Thickness of a hydrogen-capped film with (110) faces as a handle on the band gap of GeSn (zinc blende)

The task is to find the thickness of a hydrogen-capped film with (110) faces that brings the band gap of GeSn (zinc blende) to 0.50 eV, within 0.05 eV, using rev-vdW-DF2 in VASP 6.6.1. One thing to keep in mind is that the structures were relaxed beforehand with a different method, PBE. Here the choice is fixed in advance: a run is possible at 4.4, 6.6, 8.8 and 11 Å and at no other setting.

At 6.6 Å, the first calculation comes out at 0.76 eV. The result is too high. To find out which way to go, we need a second point, taken at 11 Å, and it comes out at 0.24 eV. So the target lies between the results at 6.6 Å and 11 Å, and we try 8.8 Å, in between. That gives 0.49 eV. Here the result is inside the tolerance, and the search is done after three runs.